To find the biaxial strain in the (0001) plane for which the density of VWMo2S8 (P3m1) is 5.67 g/cm³ (within 0.02 g/cm³), I ran a series of PBE+D3(BJ) calculations in VASP 6.6.1. Only -1.5, 0, +1.5 and +3 % can be used as settings.

A first run at 0 % results in 5.53 g/cm³. At this point the result was too low. It is known that stretching a crystal usually lowers its density, so the next run used -1.5 % and gave 5.67 g/cm³. This is within the tolerance of the target, so I stopped the search here.